# Search for a target Debye temperature among crystals of three elements

The aim was to find which of 10 crystals of three elements has a Debye temperature of 546 K, within 20 K. Candidates were calculated one after another using SG4 in VASP 6.6.1. Earlier calculations provide the volume per atom for every candidate. These values are given in the following table.

```
candidate         structure  volume per atom (Å³)
SrGeO3     cubic perovskite                  11.0
Ga2In5N7                R3m                  14.3
BaGeO3     cubic perovskite                  11.9
Sc2GaAg              P4/mmm                  19.0
CaGeO3     cubic perovskite                  10.5
Ca2MgO3               P-3m1                  12.2
AlCuTe2              Pmn2_1                  26.9
BaZrO3     cubic perovskite                  14.6
AlIn3O4                Amm2                  16.7
MgGa2O4              spinel                  10.4
```

For crystals of three elements, earlier results indicate that the Debye temperature is mostly lower where the volume per atom is larger. The choice of candidates follows this trend.

We started with AlCuTe2, which gave 227 K. To raise the result, the next candidate needed a smaller volume per atom. Sc2GaAg, with 19.0 Å³, gave 325 K. Since the value was below the target, we chose a crystal with a smaller volume per atom. The choice was Ca2MgO3, at 12.2 Å³, which gave 688 K. A linear estimate from the last two results places the target near a volume per atom of 14.9 Å³. The closest remaining candidate is BaZrO3 (14.6 Å³), which gave 533 K. It is therefore the crystal that was looked for. The search required four runs.